The formation energy is to be calculated, candidate by candidate, for 13 crystals that contain zirconium until one matches -0.65 eV/atom within 0.06 eV/atom. All runs use PET-OMAD-S in UPET. Previous calculations provide the following values of mean nearest-neighbour distance for the candidates:

```json
[
  {"candidate": "Zr5Hf", "structure": "P6/mmm", "mean nearest-neighbour distance (Å)": 2.9452},
  {"candidate": "ZrMoS4", "structure": "Cmmm", "mean nearest-neighbour distance (Å)": 2.4047},
  {"candidate": "ZrHfTi2Nb2N6", "structure": "P3m1", "mean nearest-neighbour distance (Å)": 2.1671},
  {"candidate": "ZrGa3", "structure": "I4/mmm", "mean nearest-neighbour distance (Å)": 2.7788},
  {"candidate": "ZrHf3N4", "structure": "Pm-3m", "mean nearest-neighbour distance (Å)": 2.2550},
  {"candidate": "Zr3HfSi4", "structure": "Pmmm", "mean nearest-neighbour distance (Å)": 2.7248},
  {"candidate": "ZrNbSi2", "structure": "Pmmm", "mean nearest-neighbour distance (Å)": 2.6546},
  {"candidate": "Zr8C7N", "structure": "Fm-3m", "mean nearest-neighbour distance (Å)": 2.3258},
  {"candidate": "Zr3HfC4", "structure": "P-43m", "mean nearest-neighbour distance (Å)": 2.1735},
  {"candidate": "ZrTiSi2", "structure": "P2_1/m", "mean nearest-neighbour distance (Å)": 2.5294},
  {"candidate": "ZrTiW2Si4", "structure": "Pmm2", "mean nearest-neighbour distance (Å)": 2.5615},
  {"candidate": "ZrTaNb2N4", "structure": "P-6m2", "mean nearest-neighbour distance (Å)": 2.1888},
  {"candidate": "Zr2CN", "structure": "Fd-3m", "mean nearest-neighbour distance (Å)": 2.3021}
]
```

Guided by earlier results for crystals that contain zirconium, in which the formation energy is mostly higher where the mean nearest-neighbour distance is larger, the search proceeds accordingly. Starting with ZrHf3N4, we obtain a formation energy of -1.95 eV/atom. To raise the result, the search moves to a larger mean nearest-neighbour distance with ZrGa3 (2.7788 Å), which gives -0.55 eV/atom. Linear estimation gives a mean nearest-neighbour distance of about 2.7414 Å for the target. Among the candidates left, Zr3HfSi4 lies nearest at 2.7248 Å, and its result is -0.61 eV/atom. The search concludes with this crystal, which matches the target.